# Screening crystals that contain tantalum for a target formation energy

The question here is which of 13 crystals that contain tantalum has a formation energy of -1.960 eV/atom, within 0.050 eV/atom, where the formation energy is calculated with rVV10 in the unnamed code one candidate at a time.

Earlier calculations already give the volume per atom of each candidate, as listed in the table below.

```
candidate              volume per atom (Å³)
TaSnPbC (R3m)                        23.502
TaPt2S6 (C2/m)                       20.664
TaNbMo2S8 (Pm)                       19.145
Ta2Nb2Te3Se2S3 (P3m1)                23.694
ZrTaTe4 (P2/m)                       29.552
TaWSe4 (P-3m1)                       22.169
TaWTe4 (P-3m1)                       27.448
TaMoTe4 (P-6m2)                      27.397
HfTaNb2S8 (C2/m)                     20.531
TaW3Se2S6 (P3m1)                     19.621
TaSn4S10 (P-3m1)                     22.870
TaFePb2O6 (Pmm2)                     13.292
TaW3Te4Se4 (P3m1)                    24.332
```

For crystals that contain tantalum, earlier results suggest that the volume per atom and the formation energy mostly rise together, so those with a larger volume per atom tend to have a higher formation energy. This guides the choice.

Starting with TaSn4S10, the formation energy is -0.598 eV/atom. Because the result is too high, we choose TaFePb2O6 next, whose volume per atom of 13.292 Å³ is smaller. Its value is -1.952 eV/atom. This crystal therefore fulfils the search, which ends after two runs.